The aim was to find the biaxial strain in the (0001) plane at which the mean nearest-neighbour distance of Zr2AlN (P6_3/mmc) reached 2.466 Å, within 0.001 Å. Calculations with PET-MAD-S 1.6 in UPET were used to answer this. Only the settings 0, +0.8, +1.6 and +2.4 % were available for the runs.

The first run, at 0 %, gave 2.446 Å. The run left the value too low. As stretching a crystal usually moves its atoms apart, the setting was moved to +0.8 %, and the result was 2.453 Å. From the last two runs, a linear estimate placed the target near +2.29 %. The nearest available setting, +2.4 %, gave 2.466 Å. This value was accepted as within the tolerance, which ended the search.

The complete set of runs, in the order they were submitted, is given in the table that follows.

| strain (%) | mean nearest-neighbour distance (Å) |
|---|---|
| 0 | 2.446 |
| 0.8 | 2.453 |
| 2.4 | 2.466 |